Using VASP with PBEsol, runs at several values of the biaxial strain in the (001) plane are made until the volume per atom of CoNiPd2Si4 (Pm) is within 0.02 Å³ of 12.62 Å³. Runs are available only at the following settings: -3, -2, -1 and 0 %.

At 0 %, the starting point, the result is 13.09 Å³.

At this point the value is too high. We know that stretching a crystal usually gives it more volume. Following that, the next choice is -1 %, and the result is 12.93 Å³.

The last two runs, joined by a straight line, give an estimate of about -2.9 %. The next run therefore goes to -3 %, the nearest available setting, giving 12.63 Å³.

That falls within the tolerance, which completes the search in three runs.

The following table gathers every run described so far, listed in the order they were done.

| strain (%) | volume per atom (Å³) |
|---|---|
| 0 | 13.09 |
| -1 | 12.93 |
| -3 | 12.63 |